The biaxial strain in its plane at which MoSe2 (single layer) reaches the wanted maximum zone-centre phonon frequency without LO shift

In this part we want to find the biaxial strain in its plane at which the maximum zone-centre phonon frequency without LO shift of MoSe2 (single layer) reaches 356.9 cm⁻¹, within 0.5 cm⁻¹. To answer this we ran calculations with PBEsol in CP2K. The runs were limited to -2, -1, 0, +1 and +2 %, so no other settings were available to us.

At 0 %, the result is 352.2 cm⁻¹. This is too low, and one run cannot tell us which way to go, so we tried +2 % next. It gives 346.4 cm⁻¹. A straight line through the last two runs reaches the target at about -1.6 %. The nearest setting we can use is -2 %, and it gives 356.6 cm⁻¹. This meets the target of 356.9 cm⁻¹ within the tolerance, which ends the search.